The question here is which of 12 films with (10-10) faces has a surface energy of 2.51 J/m², within 0.08 J/m². We calculate the surface energy one candidate at a time with PET-MAD-S 1.6 in UPET 0.3.1.

We start from what earlier calculations tell us about the mean nearest-neighbour distance of each candidate:

| candidate | crystal structure | film | mean nearest-neighbour distance (Å) |
|---|---|---|---|
| Mg2ZnO3(10-10) | P-3m1 | 10.4 Å | 1.98 |
| CdSe(10-10) | wurtzite | 3.8 Å | 2.57 |
| Nb2CN(10-10) | P-3m1 | 10.4 Å | 2.18 |
| La2CdPd4Pb(10-10) | P-3m1 | 4.0 Å | 2.71 |
| Ti2Ga(10-10) | P6_3/mmc | 11.6 Å | 2.62 |
| ZnS(10-10) | wurtzite | 9.8 Å | 2.27 |
| NiCuSb2(10-10) | P-3m1 | 10.5 Å | 2.52 |
| Mg2Sn(10-10) | P-62m | 14.6 Å | 3.05 |
| BP(10-10) | wurtzite | 11.0 Å | 1.92 |
| NiSb(10-10) | NiAs type | 13.6 Å | 2.54 |
| AlGa5N6(10-10) | P31m | 4.8 Å | 1.86 |
| Ba3BiN(10-10) | P6_3/mmc | 20.2 Å | 2.89 |

To choose the next candidate, we lean on earlier results for films with (10-10) faces, which show that those with a larger mean nearest-neighbour distance mostly have a lower surface energy. We begin with Mg2ZnO3(10-10). The calculation gives 2.85 J/m². The result exceeds the target. The next choice, Nb2CN(10-10), has a larger mean nearest-neighbour distance of 2.18 Å and gives 2.53 J/m². That settles it: this is the crystal we were looking for, found after two runs.